For WMoTe3S (P3m1), the strain along [1-100] under uniaxial stress is sought that gives a transverse strain of -0.40 %, with a tolerance of 0.04 %. All runs use rVV10 in the unnamed code. The available settings are limited to -2, -1, +1 and +2 %, and each run uses one of these.

An initial run at +1 % returns -0.19 %.

The current result is too high. It is known that a crystal that is stretched in one direction usually shrinks across it, so the search moves to +2 %, where the value is -0.40 %.

The result agrees with the target of -0.40 % to within the tolerance, so the search is complete after two runs.